We want to find the biaxial strain in the (0001) plane at which the maximum zone-centre phonon frequency without LO shift of TiS (NiAs type) reaches 343.2 cm⁻¹, within 1.0 cm⁻¹. We answer this with calculations using PET-OMAD-S in UPET. The runs are limited to 0, +0.75, +1.5 and +2.25 %.

We begin with a run at 0 %. It gives 354.8 cm⁻¹. The search started at one end of the range, and the result was too high. That leaves only the settings on one side. I chose +0.75 % for the next run. The result was 350.9 cm⁻¹.

We draw a straight line through the last two results. It meets the target at about +2.23 %. So we run at +2.25 %, the closest available setting, and get 339.5 cm⁻¹. A straight line through the last two runs reaches the target at about +1.76 %. The nearest setting we can use is +1.5 %. It gives 345.6 cm⁻¹. The search ends without a match. The target is 343.2 cm⁻¹. The results for +1.5 % and +2.25 % lie on either side of it, but neither is close enough. The best is +1.5 %, which gave 345.6 cm⁻¹. Linear interpolation puts the target at about +1.80 %.